The task is to find the biaxial strain in the (100) plane that brings the band gap of BaSn2PbO6 (Amm2) to 1.106 eV, within 0.040 eV. Each run uses PBEsol in SIESTA. Runs are possible at -4.5, -3, -1.5 and 0 % only.

At 0 %, the first calculation gives 0.635 eV.

The first result, from a setting at the end of the range, lies below the target. The remaining settings all lie on one side, and the search picks -3 % from them. This run returns 1.090 eV.

This result is close enough to 1.106 eV, and the search ends after two runs.